For AsOF (Cc), we look for the pressure at which the minimum direct gap equals 3.986 eV within a tolerance of 0.020 eV. The answer is found by running LDA calculations in GPAW at several settings. Structural relaxation was done in a separate, earlier step with HSE06+D3, and the values here were computed on the resulting structures. Because runs are possible only at 0, 2, 4 and 8 GPa, any setting outside this list lies beyond what the data set can address.

The initial run is made at 0 GPa and gives 4.153 eV. The search began at one end of the settings, where the result turned out too high. Only one direction was left open after that, and the following run, at 4 GPa, gave 3.914 eV. Drawing a straight line through the two most recent results puts the target at about 2.8 GPa. The closest setting that can be used is 2 GPa, which gives 3.986 eV. This is within the tolerance of the target, so the search ended here after three runs.